Which of 11 crystals of three elements has a volume per atom of 13.004 Å³, to within 0.800 Å³? We calculate the volume per atom one candidate at a time with r2SCAN in the unnamed code.

Each candidate's mean atomic mass is available in advance, as listed below.

| candidate | mean atomic mass (u) |
|---|---|
| Ga2InSb3 (C222) | 103.26 |
| Ta4NiPt (I422) | 162.93 |
| LiRh2Si2 (P4/mbm) | 53.79 |
| Si7PbC8 (P3m1) | 31.24 |
| InCu4Au (F-43m) | 94.33 |
| In4Sb3As (P-43m) | 112.44 |
| Ti6BC3 (Amm2) | 33.40 |
| TiAl5Ru6 (Cmmm) | 65.77 |
| ZnCd3S4 (P-43m) | 66.36 |
| Hf5NbC3 (P31m) | 113.49 |
| MgCdS2 (P-4m2) | 50.21 |

For crystals of three elements, earlier results suggest that the mean atomic mass and the volume per atom tend to rise together. That helps in choosing which candidate to try. We start with InCu4Au, which gives 14.027 Å³. We need a lower value, so we choose TiAl5Ru6 with its lower mean atomic mass of 65.77 u. It gives 13.461 Å³. This crystal is the one we were looking for.